**Tuning Li13Sn5 (P-3m1) to a wanted volume per atom by varying the pressure**

To find the pressure that brings the volume per atom of Li13Sn5 (P-3m1) to 15.0 Å³ (within 0.2 Å³), I ran a series of WC calculations with SIESTA 5.4.2. For this one, runs can be done at 0, 3, 6 and 9 GPa and nowhere in between.

I started at 0 GPa, which gives 17.8 Å³.
The value so far is too high. Since pressure lowers the volume per atom, the next setting to try is 3 GPa, and that gives 16.5 Å³.
Drawing a straight line through the last two points puts the target near 6.5 GPa. The closest setting I can use is 6 GPa, and it gives 15.5 Å³.
Moving on in the same direction, to 9 GPa, gives 14.7 Å³.
So the search finishes without a setting that works. The target 15.0 Å³ lies between the values for the adjacent settings 6 GPa and 9 GPa, and neither is within tolerance. 9 GPa is the nearer of the two at 14.7 Å³. Drawing a straight line between them gives an estimate of about 7.9 GPa.